This entry searches 10 crystals of space group P4/mmm for one whose density is 11.8 g/cm³ to within 0.3 g/cm³. Candidates are calculated one after another with WC, using GPAW.

What is known beforehand is the mean atomic mass of each candidate, as given below.

| candidate | mean atomic mass (u) |
|---|---|
| Ca2MgAsN | 38.7 |
| Al2Cu | 39.2 |
| HfTiN2 | 63.6 |
| Cd2Rh | 109.2 |
| AuPd | 151.7 |
| TiGa | 58.8 |
| TaMoC2 | 75.2 |
| LaYAl2O6 | 37.8 |
| SrLi4Se2I2 | 58.6 |
| K2TaNbO6 | 44.8 |

Within crystals of space group P4/mmm, previous results suggest that a higher mean atomic mass usually comes with a higher density, so the mean atomic mass serves as a guide. The search opens with HfTiN2, for which the result is 10.0 g/cm³. As the result is too low, the search moves to a higher mean atomic mass and takes TaMoC2 (75.2 u), which comes out at 11.8 g/cm³. This meets the target of 11.8 g/cm³ within the tolerance, so this crystal is the match, after two runs.